A volume per atom of 25.5 Å³, to within 0.6 Å³, is wanted from among 11 crystals that contain zirconium. The volume per atom is worked out in VASP 6.6.1 with PBE, one crystal at a time. Below are the candidates and their already known mean atomic mass.

| candidate | structure | mean atomic mass (u) |
|---|---|---|
| Zr3TiC4 | Pmmm | 46 |
| ZrC | Cc | 52 |
| Zr5Cl | F222 | 82 |
| ZrAl2 | P1 | 48 |
| CaZrSe3 | I4/mcm | 74 |
| Zr3SiO8 | P-4m2 | 36 |
| ZrH4 | Ccce | 19 |
| Zr5N | P-6m2 | 78 |
| Zr7Ge | Fm-3m | 89 |
| ZrSi7 | R3m | 36 |
| Zr2HfS6 | R-3 | 61 |

For crystals that contain zirconium, earlier results link a higher mean atomic mass with a larger volume per atom in most cases. That trend steers the choice of candidate. For ZrSi7, the first candidate, the volume per atom is 16.2 Å³. Below the target, so the search moves to a higher mean atomic mass. CaZrSe3, with 74 u, gives 26.7 Å³. Too high. The next candidate should have a lower mean atomic mass, so Zr2HfS6 (61 u) is tried. It gives 25.6 Å³. This crystal is the one sought. The search is complete after three runs.